### Screening crystals of space group R3m for a specified density

Out of 11 crystals of space group R3m, I looked for one with a density of 1.53 g/cm³, within 0.09 g/cm³. Each candidate was calculated in turn using PBEsol in VASP. The table below gives the mean atomic mass of every candidate, which was known beforehand.

| candidate | mean atomic mass (u) |
|---|---|
| Si3Ge4Sn3 | 73 |
| InB6Sb5P2 | 61 |
| ZnSiP2 | 39 |
| MgZn2CdO4 | 41 |
| KPCO | 25 |
| ScInPN | 51 |
| Cd5TeSeS3 | 86 |
| GaAlN2 | 31 |
| VCdSb2 | 102 |
| Ga2In3AsP4 | 68 |
| Si4SnC5 | 29 |

For crystals of space group R3m, earlier results suggest that a higher mean atomic mass usually goes with a higher density. This trend helped to decide which candidate to try next.

The first candidate is GaAlN2, and its density comes out as 4.74 g/cm³.

As this is too high, a crystal with a lower mean atomic mass was needed, and KPCO, at 25 u, gives 1.54 g/cm³.

This is within the tolerance, so this crystal is the one that was being looked for.